A target band gap among crystals of two elements

We're looking among 8 crystals of two elements for one with a band gap of 2.2 eV, give or take 0.1 eV. Each candidate is calculated with RPBE in Elk, one after the other. Before these calculations, the crystal structures had already been relaxed with PBE. The table gives the mean atomic mass for each candidate, which we have already.

```
candidate     structure  mean atomic mass (u)
Na2S       antifluorite                 26.01
Rb2S       antifluorite                 67.67
AlP         zinc blende                 28.98
MgS            wurtzite                 28.18
SiC            wurtzite                 20.05
Li2S       antifluorite                 15.31
Cs2S       antifluorite                 99.29
K2S        antifluorite                 36.75
```

So for crystals of two elements, the earlier results suggest a rule: when the mean atomic mass is higher, the band gap is mostly smaller. We use that to pick candidates. First we calculate K2S. The result is 2.6 eV. The value is above the target, so we move to Rb2S, with its higher mean atomic mass of 67.67 u. It gives 2.2 eV. That is within the tolerance, so this crystal is the one we were looking for, found after two runs.